This report tracks a search: we vary the pressure for GaCuO2 (R-3m) until its birefringence reaches -0.3392 within 0.0020, calculating with r2SCAN in the unnamed code. We restrict the search to 0, 2.5, 5, 7.5 and 10 GPa, since the setup allows runs at these settings only.

The first result is -0.3353, at 7.5 GPa. Since the value is too high and one point gives no direction, we make a second run at 5 GPa. It yields -0.3265. The direction is wrong, so the next run is at 10 GPa, on the opposite side. It yields -0.3441. Neither 7.5 GPa nor 10 GPa reaches the tolerance, although -0.3392 lies between their results. The search therefore stops with 7.5 GPa as the nearest setting, giving -0.3353, and estimates by a straight line that the target falls at about 8.6 GPa.